Calculations with PBEsol, done in VASP, are used to find the pressure at which the lattice parameter b of Ag2AuBi2 (Cmce) comes to 8.499 Å, within a tolerance of 0.004 Å. For reference, the available settings are 0, 0.5, 1 and 2 GPa, and no others.

A first run is made at 0 GPa. The result is 8.543 Å. So far the result is too high, and pressure usually shortens the lattice parameters. The search therefore continues with 1 GPa, and the value becomes 8.501 Å. The result meets the target within the tolerance, which ends the search after two runs.